## Finding the share of Te replaced by S that gives SiSbTe3 (R-3) a chosen onset of strong absorption

For SiSbTe3 (R-3), I searched for the share of Te replaced by S that gives an onset of strong absorption of 1.745 eV within 0.040 eV, using calculations with rev-vdW-DF2 (shifted to the HSEsol gap) in VASP 6.6.1. My calculations are limited to the settings 0, 33.3, 50, 83.3 and 100 %.

For a starting point I chose 100 %. This gave 2.226 eV. I began with the extreme setting, but the value it gave was too high. All remaining settings lay on one side of it. With 50 % I obtained 1.864 eV.

A linear estimate from the last two runs put the target at about 34 %. I could not use that value exactly, so I ran 33.3 % instead and obtained 1.730 eV. The result is within the tolerance, which ended the search after three runs.